The task is to pick, from 11 crystals of two elements, one with a maximum zone-centre phonon frequency without LO shift of 101 cm⁻¹, allowing 10 cm⁻¹ either way. The maximum zone-centre phonon frequency without LO shift of each candidate is calculated with r2SCAN in the unnamed plane-wave code, one at a time.

For each candidate, the mean nearest-neighbour distance is known from previous calculations. These values are collected here.

```json
[
  {"candidate": "Nb3Ir", "structure": "Pm-3n", "mean nearest-neighbour distance (Å)": 2.651},
  {"candidate": "YAu", "structure": "CsCl type", "mean nearest-neighbour distance (Å)": 3.104},
  {"candidate": "SiGe3", "structure": "P2/m", "mean nearest-neighbour distance (Å)": 2.405},
  {"candidate": "TaSi2", "structure": "P6_222", "mean nearest-neighbour distance (Å)": 2.566},
  {"candidate": "WP2", "structure": "Cmc2_1", "mean nearest-neighbour distance (Å)": 2.267},
  {"candidate": "YRh", "structure": "CsCl type", "mean nearest-neighbour distance (Å)": 2.958},
  {"candidate": "CeO2", "structure": "I4_1/amd", "mean nearest-neighbour distance (Å)": 2.232},
  {"candidate": "SnP3", "structure": "R-3m", "mean nearest-neighbour distance (Å)": 2.336},
  {"candidate": "NbW2", "structure": "CdI2 type", "mean nearest-neighbour distance (Å)": 2.771},
  {"candidate": "Si3Ge5", "structure": "R3m", "mean nearest-neighbour distance (Å)": 2.402},
  {"candidate": "ScPt3", "structure": "Cu3Au type", "mean nearest-neighbour distance (Å)": 2.813}
]
```

Among crystals of two elements, earlier results show that the maximum zone-centre phonon frequency without LO shift is mostly lower when the mean nearest-neighbour distance is larger. This guided which candidate we tried. Our first choice is CeO2, with a calculated maximum zone-centre phonon frequency without LO shift of 476 cm⁻¹. That is too high. The next candidate should have a larger mean nearest-neighbour distance, so we choose YRh, with 2.958 Å, and obtain 144 cm⁻¹. Drawing a straight line through the last two results, we expect the target near a mean nearest-neighbour distance of 3.052 Å. The closest remaining candidate is YAu (3.104 Å), which yields 100 cm⁻¹. This crystal fulfils the target of 101 cm⁻¹. It is the one we were looking for, found after three runs.